Selection of a crystal from films with (001) faces that contain iodine for a set electron affinity

The question addressed was which of 9 films with (001) faces that contain iodine would have an electron affinity of 1.75 eV with a tolerance of 0.10 eV. Calculations with PBEsol in VASP were performed on one candidate at a time. For each candidate, the mean nearest-neighbour distance obtained in earlier calculations is listed in the table that follows.

```
candidate,crystal structure,film,mean nearest-neighbour distance (Å)
KI(001),rock salt,17.5 Å,3.4867
CaI2(001),Pnnm,4.5 Å,3.0028
NaIO4(001),I4_1/a,11.7 Å,1.9044
LiI(001),–,"15 Å, Li at the surface",2.8775
Li3Cu2I5(001),–,"15 Å, Cu at the surface",2.7470
Na2Li3I5(001),–,"15 Å, Na at the surface",2.9475
Cd2P3I(001),C2/c,3.7 Å,2.4279
Li3Ag2I5(001),–,"15 Å, Ag at the surface",2.9247
PtI2(001),P2_1/c,6.7 Å,2.6065
```

Earlier results for films with (001) faces that contain iodine showed that those with a larger mean nearest-neighbour distance mostly had a smaller electron affinity, and this guided the choice of candidates.

Li3Cu2I5(001) was calculated first, and its electron affinity was found to be 4.40 eV.

To lower the result, a candidate with a larger mean nearest-neighbour distance was selected, namely KI(001) (3.4867 Å). It gave 1.77 eV.

The value agreed with the target of 1.75 eV, so this crystal was taken as the one sought.